## Picking a candidate from crystals that contain aluminium by electronic permittivity

Among 9 crystals that contain aluminium, we want one whose electronic permittivity is 5.9, within 0.2. The electronic permittivity is calculated for each candidate in turn, with PBE in VASP.

The minimum direct gap for each candidate is already known from earlier calculations:

| candidate | minimum direct gap (eV) |
|---|---|
| Al2GaN3 (Cmc2_1) | 3.25 |
| Al3InP4 (Amm2) | 1.52 |
| Al4AsP3 (P-4m2) | 1.52 |
| Al5BN6 (R32) | 3.54 |
| Al3GaAs2P2 (Pm) | 1.50 |
| K2ZrAlBO6 (R3m) | 3.46 |
| LaAl2BiO6 (I-42m) | 2.58 |
| ScAlN2 (P-4m2) | 2.92 |
| AlAs (zinc blende) | 1.76 |

Within crystals that contain aluminium, the electronic permittivity is mostly lower when the minimum direct gap is larger, based on earlier results. We lean on that here.

Our first run is on K2ZrAlBO6, which gives 3.2. Too low. Next is LaAl2BiO6, whose minimum direct gap is smaller at 2.58 eV, and it gives 6.0. That matches the target of 5.9, and the search ends with this crystal.